At which pressure does the effective electron mass of ScAlO3 (C2/c) reach 2.354 mₑ, within 0.010 mₑ? I answer this question with PBE calculations in CP2K 2026.2. Before these calculations, I relaxed the crystal structures with r2SCAN. For this question, I am limited to 0, 4, 8 and 12 GPa.

At 0 GPa the calculation gives 2.379 mₑ. My first run used a setting at the end of the range, and its value came out too high. Only settings on one side remain, so I try 8 GPa next, which gives 2.273 mₑ.

The runs at 0 GPa and 8 GPa bracket the target. A run at 4 GPa, in between, gives 2.311 mₑ. The search ends without a match. 0 GPa and 4 GPa are neighbouring settings whose results bracket 2.354 mₑ, yet both miss the tolerance. I report 0 GPa as the closest, at 2.379 mₑ, and a linear interpolation puts the target near 1.5 GPa.